# Finding the biaxial strain in the (001) plane that gives NiPtGe (I-4m2) the wanted density

At which biaxial strain in the (001) plane does the density of NiPtGe (I-4m2) come to 11.668 g/cm³, within 0.006 g/cm³? We answer this with PBE calculations in GPAW. The workflow supports runs at -2.25, -1.5, -0.75 and 0 % and at no other settings.

To begin with, we calculate at -0.75 % and get 11.712 g/cm³. So far the result is too high. We know that stretching a crystal usually lowers its density, and that points the search toward 0 %. The run with 0 % gave 11.670 g/cm³. The run at 0 % gives 11.670 g/cm³, which meets the target. The search took two runs.